The question here is at which biaxial strain in the (001) plane the mean nearest-neighbour distance of MgHgS2 (P-4m2) reaches 2.494 Å, within 0.001 Å. It is answered with SevenNet-l3i5 calculations in SevenNet. For this question the available runs cover -2, -1, 0, +1 and +2 % only.

A first calculation at 0 % returns 2.505 Å. So far the result is too high. It is known that stretching a crystal usually moves its atoms apart, so −1 % is the natural next step, and it gives 2.500 Å.

Taking a straight line through the previous two runs, the target falls at about −2.2 %, and the closest setting that can be used, −2 %, produces 2.494 Å. The value is close enough to the target of 2.494 Å, which ends the search after three runs.